Aim: find the share of Na replaced by Ag at which NaLiSe (half-Heusler) has a bulk modulus of 33.0 GPa, within 0.8 GPa. The runs use PBE in VASP 6.6.1. For reference, the available settings are 0, 25, 50, 75 and 100 %, and no others.

The first run, at 25 %, gives 31.3 GPa. That is too low, and one run does not show which way to go, so a second run is made at 0 %. It gives 27.8 GPa. Moving that way took us away from the target. At 50 %, on the other side, the result is 35.4 GPa. No setting hits the target. 25 % and 50 % are neighbours and 33.0 GPa lies between their results, but neither is within the tolerance. Closest is 25 % at 31.3 GPa. A straight line between the two reaches 33.0 GPa at about 35 %.